The question in this part is which of 10 crystals of space group P1 has a volume per atom of 22.111 Å³, within 0.400 Å³, where the volume per atom is calculated for one candidate at a time with PBE in VASP. The mean atomic mass of every candidate is already known and is listed in the table below.

```
candidate      mean atomic mass (u)
Pd4AsP3Br4                     76.1
ScAlGa4In2O12                  38.6
Sc5Ga2InN8                     36.9
Na8TeSeO10                     27.5
MgZn3Si4N8                     27.8
Zn3Cd2HgS6                     67.8
AlInAg2O4                      52.7
Mg2WMoH4O10                    27.4
MgSi2Ge2Sn3N8                  43.4
Zn4SiGe2SnN8                   41.6
```

Among crystals of space group P1, previous results suggest that when the mean atomic mass is higher, the volume per atom is mostly larger too, so this relation was used to select candidates.

The first candidate is AlInAg2O4, whose volume per atom comes out as 13.268 Å³. Since the result is too low, I chose a crystal with a higher mean atomic mass next, namely Pd4AsP3Br4 (76.1 u), and it gives 22.331 Å³. This meets the target of 22.111 Å³ within the tolerance, so the search ends with this crystal after two runs.